This memo records a search among 8 crystals of space group R3m for an effective hole mass of 0.337 mₑ within 0.060 mₑ, calculating one candidate at a time with r2SCAN in the unnamed plane-wave code.

Minimum direct gap for each candidate, from earlier calculations:

```
candidate    minimum direct gap (eV)
CsLiTaNbO6                      3.27
Al2Ga2InSb5                     0.40
MgPb3Te2Se2                     1.04
InBN2                           1.17
Zn5Cd2Te6S                      0.67
Ga3In2P5                        1.21
ScInCdO4                        1.75
YSc5In2N8                       1.67
```

The choice of candidate follows a trend seen in earlier results for crystals of space group R3m. There, a larger minimum direct gap mostly comes with a larger effective hole mass. Candidate 1: Al2Ga2InSb5. Result: 0.113 mₑ. The result is below the target, so the next candidate has a larger minimum direct gap: Zn5Cd2Te6S, at 0.67 eV. It gives 0.317 mₑ. This crystal satisfies the requirement, so no further candidates are checked. Total: two runs.